At which biaxial strain in the (0001) plane does the density of Si2Ge3Sn (P3m1) come to 4.56 g/cm³, to within 0.01 g/cm³? We answer this question with PET-OMAD-S calculations in UPET. The search is restricted to the settings at which runs can be performed, namely -0.5, 0, +0.5 and +1 %.

At 0 %, the initial run gives 4.63 g/cm³. Because stretching a crystal usually lowers its density, a result that is too high tells us on which side of the current setting to look. The next run uses +0.5 % and yields 4.60 g/cm³. A straight line through the last two runs reaches the target at about +1.17 %. The nearest available setting is +1 %, which gives 4.56 g/cm³. The result is within the tolerance, so the target of 4.56 g/cm³ is met and no further runs are needed.